Which of 14 crystals that contain copper has a minimum direct gap of 1.626 eV, within 0.100 eV? We calculate the minimum direct gap with HSE06 in the unnamed plane-wave code, one candidate at a time. The table lists the mean atomic mass of each candidate, which we already know.

| candidate | mean atomic mass (u) |
|---|---|
| Al2Cu2Te3S (C2) | 74.49 |
| In2Cu2Te3S (C2) | 96.45 |
| CuAg2C3S3N3 (Cm) | 37.79 |
| InCuO2 (R-3m) | 52.59 |
| CdCu2GeTe4 (I-42m) | 102.82 |
| Al3CuP2Te2 (P-4m2) | 57.70 |
| GaCuS2 (R-3m) | 49.35 |
| AlTlCu2SeS3 (P1) | 66.70 |
| InCu2BS4 (I-4) | 47.62 |
| BaCu2O2 (I4_1/amd) | 59.28 |
| Ga2Cu2Te3S (C2) | 85.17 |
| Cu2B2Te3S (C2) | 70.45 |
| Cu2ZnSnSe4 (I-42m) | 78.38 |
| GaCuO2 (R-3m) | 41.32 |

For crystals that contain copper, earlier results link a higher mean atomic mass to a smaller minimum direct gap in most cases. We let this steer the search.

First we calculate GaCuS2, which gives a minimum direct gap of 2.498 eV. The value is too high. Next comes Cu2B2Te3S, whose mean atomic mass of 70.45 u is higher, and it gives 1.627 eV. This crystal meets the requirement, and we end the search.